This section identifies a crystal among 15 crystals that contain phosphorus whose minimum optical phonon frequency equals 85.75 cm⁻¹ within 4.00 cm⁻¹. Each candidate is calculated in turn with SevenNet-0 in SevenNet 0.13.0.

Earlier calculations provide the bulk modulus of each candidate, listed in the following table.

<table>
<tr><th>candidate</th><th>structure</th><th>bulk modulus (GPa)</th></tr>
<tr><td>InBPN</td><td>P3m1</td><td>96</td></tr>
<tr><td>Al3BAs2P2</td><td>Pmm2</td><td>84</td></tr>
<tr><td>In6AsP5</td><td>P3m1</td><td>55</td></tr>
<tr><td>Ga7Sb2P5</td><td>R3m</td><td>61</td></tr>
<tr><td>TaNb5As2P4</td><td>Imm2</td><td>175</td></tr>
<tr><td>Al2PN</td><td>R3m</td><td>85</td></tr>
<tr><td>NbP</td><td>I4_1md</td><td>179</td></tr>
<tr><td>TaWMoP3</td><td>R3</td><td>216</td></tr>
<tr><td>Ga2In2SbP3</td><td>Cm</td><td>49</td></tr>
<tr><td>AlTlAsP</td><td>P3m1</td><td>59</td></tr>
<tr><td>Ga2In3P5</td><td>R3m</td><td>60</td></tr>
<tr><td>Ga5As4P</td><td>Imm2</td><td>62</td></tr>
<tr><td>FePI</td><td>Pmn2_1</td><td>87</td></tr>
<tr><td>AlGa3In2P6</td><td>P3m1</td><td>68</td></tr>
<tr><td>Hf2PC</td><td>P-3m1</td><td>165</td></tr>
</table>

Earlier results for crystals that contain phosphorus show that those with a higher bulk modulus mostly have a higher minimum optical phonon frequency, and this guides the choice of candidates. For Ga2In3P5, the first candidate, the calculation gives 40.80 cm⁻¹. The value falls short of the target. We therefore choose InBPN, whose bulk modulus is higher at 96 GPa, and obtain 113.81 cm⁻¹. From a straight line through the two most recent results, the target corresponds to a bulk modulus of about 82 GPa. The closest remaining crystal is Al3BAs2P2 (84 GPa), with a result of 87.09 cm⁻¹. This makes it the crystal sought, and the search stops here.